We search 12 crystals of three elements for an elastic constant C44 of 24.63 GPa. The tolerance is 4.00 GPa. Candidates are calculated one after the other with r2SCAN+rVV10 in the unnamed code. Known values of volume per atom from earlier calculations:

```
candidate  structure  volume per atom (Å³)
Ca4P2O        I4/mmm                  21.4
Yb3SnO         Pm-3m                  21.2
In4Se3S         P3m1                  28.8
GaInSe2       P6_3mc                  27.0
La2Zr2O7       Fd-3m                  14.3
TaCu3Te4       P-43m                  25.7
Al3NiPt         P3m1                  14.7
CsAuO         I4/mmm                  26.0
ZnBe3O4        I-42m                   7.9
Lu2Hf2O7       Fd-3m                  12.5
Cd2TeSe         P3m1                  31.4
InAgO2          R-3m                  14.6
```

For crystals of three elements, volume per atom and elastic constant C44 mostly move in opposite directions in earlier results. A larger volume per atom therefore suggests a lower elastic constant C44. For Lu2Hf2O7, the first candidate, the elastic constant C44 is 95.80 GPa. Too high, so a crystal with a larger volume per atom is tried: Ca4P2O, at 21.4 Å³, which gives 44.25 GPa. The last two results suggest, by a linear estimate, a volume per atom of about 24.8 Å³. TaCu3Te4 is closest among those left, at 25.7 Å³. It yields 25.81 GPa. TaCu3Te4 yields 25.81 GPa, which meets the target. The search ends here.